### Finding the strain along [0001] under uniaxial stress at which GaN (wurtzite) reaches a set volume per atom

For GaN (wurtzite), find the strain along [0001] under uniaxial stress at which the volume per atom comes to 11.26 Å³ within 0.01 Å³. Each run is a calculation with PBEsol in Quantum ESPRESSO. Only the following settings are available: -3, -2, -1 and 0 %.

To begin, -1 % is tried, giving 11.30 Å³. Known from physics: stretching a crystal usually gives it more volume. With the current value too high, the search moves to -3 % and obtains 11.18 Å³. By a linear estimate from the last two runs, the target lies near -1.7 %. The closest setting available, -2 %, gives 11.24 Å³. As the target of 11.26 Å³ sits between the results of the neighbouring settings -2 % and -1 % and neither is within the tolerance, no setting fits. -2 % is the closer of the two, at 11.24 Å³. Drawing a straight line between the two results, the target would be met at about -1.7 %.